The search covers 9 crystals of two elements. The goal is an elastic constant C11 of 52.89 GPa, within 7.00 GPa. Each candidate is calculated in turn with PBEsol+D3(BJ) in VASP.

The candidates and their volumes per atom from earlier calculations are listed in the table.

```
candidate	volume per atom (Å³)
CdSe (wurtzite)	27.37
InTe (P6_3/mmc)	33.07
LuS (rock salt)	18.14
GaAs (zinc blende)	22.02
LaS (rock salt)	23.62
AlSb (zinc blende)	28.47
InSe (P6_3/mmc)	27.62
MgCl2 (CdI2 type)	20.89
TlAs (zinc blende)	29.29
```

The candidates are crystals of two elements. In earlier results for such crystals, a larger volume per atom mostly went with a lower elastic constant C11. This rule guides the search.

The first candidate is CdSe. Its elastic constant C11 comes out at 75.75 GPa. The result lies above the target. Next is AlSb, with a larger volume per atom of 28.47 Å³. It gives 84.14 GPa. This is a step away from the target, contrary to the rule of thumb. The volume per atom of AlSb did not predict it well. The search continues. Because the result is too high, we move to a larger volume per atom and choose TlAs (29.29 Å³). Its result is 66.92 GPa. Since this exceeds the target, the search moves to a larger volume per atom. InTe has 33.07 Å³ and gives 56.49 GPa. This crystal meets the target of 52.89 GPa. The search stops here.